### How the share of Cd replaced by Zn can bring Cd5HgS6 (Pm) to a wanted lattice parameter c

The aim of this part is to find the share of Cd replaced by Zn at which the lattice parameter c of Cd5HgS6 (Pm) reaches 9.77 Å, to within 0.03 Å, using MACE-MPA-0+D3(BJ) calculations in MACE. Only the settings 0, 20, 60, 80 and 100 % were available for the runs.

A first run was made at 0 % and gave 10.19 Å. Run one used an end setting and came out too high. That leaves settings on one side only. Next is 20 %, which gives 10.06 Å. Drawing a straight line through the last two results, the target would be reached at about 65 %. The closest setting available is 60 %, and it gives 9.75 Å. That is within the tolerance, so this run concluded the search.

Every run described in this section appears in the table below, ordered from first to last.

```
share replaced (%)  c (Å)
0                   10.19
20                  10.06
60                   9.75
```